Which of 13 crystals of space group P6_3/mmc has a minimum direct gap of 4.57 eV, within 0.10 eV? We answer this one candidate at a time. Each calculation uses HSE06 in VASP 6.6.1. The crystal structures were relaxed beforehand with r2SCAN. The mean atomic mass is known for all candidates. The table gives it.

```
candidate  mean atomic mass (u)
ScInO3                    41.55
AlAgSe2                   73.20
SrIn2As2                  93.42
LiGaO2                    27.17
ScGaO3                    32.54
YN                        51.46
NaS                       27.52
NaTaO2                    58.98
LiTaO2                    54.97
ScAlO3                    23.99
SrHfO3                    62.82
PbSe                     143.09
AlAgS2                    49.74
```

Earlier results for crystals of space group P6_3/mmc show a pattern. Those with a higher mean atomic mass mostly have a smaller minimum direct gap. This guides the choice.

The first candidate is SrIn2As2. Its minimum direct gap comes out as 0.17 eV. The result lies below the target. So we move to a lower mean atomic mass. LiGaO2, with 27.17 u, gives 4.55 eV. This crystal fits. The search is complete after two runs.